We search 11 crystals that contain sulfur for a longitudinal speed of sound of 3.36 km/s. The tolerance is 0.07 km/s. Candidates are calculated one at a time with PET-MAD-S 1.6 in UPET 0.3.1.

Each candidate's mean atomic mass is known in advance, as follows:

```
candidate            mean atomic mass (u)
Ba2SrS3 (Immm)                         76
InAuS3 (Cc)                            82
Hg4Se3S (P-43m)                       134
BaTiS4 (C2/c)                          52
Sn4Se7S (R3m)                          88
TiZnCu2Se2S2 (Fmm2)                    58
In4TeS3 (P2_1)                         85
Ti3PtS8 (R-3m)                         50
TiAg4S4 (I-42m)                        68
Zn3Cd5Te2Se2S4 (Cm)                    81
Pt2TeSe2S (Cm)                        118
```

We know something from earlier results. In crystals that contain sulfur, the longitudinal speed of sound is mostly lower when the mean atomic mass is higher. The search uses this. We start with InAuS3. The result is 2.86 km/s. Too low. The next choice is TiZnCu2Se2S2, whose mean atomic mass is lower, at 58 u. Its result is 4.62 km/s. Drawing a straight line through the last two results gives about 75 u for the mean atomic mass. Of those left, Ba2SrS3 (76 u) is nearest: 4.62 km/s. We are above the target. We pick a crystal with a higher mean atomic mass. That is Zn3Cd5Te2Se2S4, with 81 u, and it gives 3.91 km/s. The search ends here without a match. From the results so far and the rule that guided the search, the wanted crystal should have a mean atomic mass between 81 u and 82 u. None of the untried candidates has a mean atomic mass in that range. The closest result was that of InAuS3, at 2.86 km/s.